**Finding the biaxial strain in the (0001) plane that gives CdGeO3 (R-3c) a chosen strain normal to the plane**

At what biaxial strain in the (0001) plane does the strain normal to the plane of CdGeO3 (R-3c) reach 0.7 %, to within 0.1 %? We answer this with calculations using PBEsol in VASP 6.6.1. The choice is restricted to -2, -1, +1 and +2 %, since these are the only settings at which a run can be made.

Starting at -2 %, we find 1.4 %.

So far the value is too high. Physics gives a clear hint here: a crystal that is stretched in a plane usually gets thinner across it. Following that hint, we move to -1 % and obtain 0.7 %. This result lies within the tolerance, which completes the search.